# Finding the strain along [1-100] under uniaxial stress at which ZnCdTeSe (P3m1) reaches a target density

This search varies the strain along [1-100] under uniaxial stress for ZnCdTeSe (P3m1) until its density comes within 0.005 g/cm³ of 5.407 g/cm³. Each run uses PBE in CP2K. Runs are possible only at -4.5, -3, -1.5 and 0 %.

Starting at 0 %, the calculation returns 5.310 g/cm³. With the value too low, the search turns to -1.5 %, because stretching a crystal usually lowers its density. The run gives 5.343 g/cm³.

The linear estimate from the last two runs is about -4.4 %. We run at -4.5 %, the closest available setting, and get 5.410 g/cm³. This lies within the tolerance, so the search ends after three runs.